**Selecting one of the films with (110) faces that contain tellurium by its electron affinity**

I am looking for a crystal among 8 films with (110) faces that contain tellurium whose electron affinity is 2.984 eV, give or take 0.050 eV. Each candidate is calculated separately with LDA in GPAW. The crystal structures were relaxed beforehand with PBE.

The candidates and their band gaps, taken from earlier calculations, are listed below.

```
candidate      crystal structure                     film  band gap (eV)
ZnTe(110)            zinc blende                   10.9 Å           1.44
HgTe(110)                      –   7 Å, Te at the surface           0.68
Hg3TeSe2(110)                  –   7 Å, Se at the surface           0.48
Pb5TeS4(110)                C2/m                    8.2 Å           1.03
Si5Te2S8(110)                  –  10 Å, Te at the surface           1.56
Na2Te(110)          antifluorite                   15.5 Å           1.88
CdTe(110)            zinc blende                    9.4 Å           1.21
Hg3TeS2(110)                   –    7 Å, S at the surface           0.33
```

Earlier results for films with (110) faces that contain tellurium show that those with a larger band gap mostly have a smaller electron affinity. This relation guides the choice among the candidates.

I began with HgTe(110). Its electron affinity comes out as 4.436 eV. That is too high, so the next candidate should have a larger band gap. I chose Si5Te2S8(110), whose band gap is 1.56 eV. It gives 4.064 eV. Since the result is above the target, I picked a crystal with a larger band gap: Na2Te(110), at 1.88 eV. It gives 3.004 eV. The result meets the target value 2.984 eV, so this is the crystal I was looking for.